## Screening crystals with the rutile structure by Young's modulus

There are 8 crystals with the rutile structure to choose from. We want one with a Young's modulus of 56.30 GPa, give or take 7.00 GPa. We calculate one candidate at a time with PBEsol in GPAW. For each candidate, the mean nearest-neighbour distance is already known from earlier calculations. The table shows these values.

| candidate | mean nearest-neighbour distance (Å) |
|---|---|
| SnO2 | 2.0623 |
| NiF2 | 1.9845 |
| HfO2 | 2.0873 |
| ZrO2 | 2.0931 |
| CdF2 | 2.2138 |
| TiO2 | 1.9467 |
| GeO2 | 1.8900 |
| MgF2 | 1.9909 |

I used a trend from earlier results for crystals with the rutile structure. In these, a larger mean nearest-neighbour distance mostly comes with a lower Young's modulus.

First we calculate NiF2. It gives 108.54 GPa. The value is too high, so the next crystal needs a larger mean nearest-neighbour distance. We try SnO2 (2.0623 Å) and get 232.52 GPa. The result for SnO2 moved away from the target. This goes against the rule of thumb. So mean nearest-neighbour distance is not all that counts. We continue the search. Since the result is too high, we look for a larger mean nearest-neighbour distance. CdF2 has 2.2138 Å. Its result is 52.18 GPa. The value is close enough to 56.30 GPa. This crystal is the answer.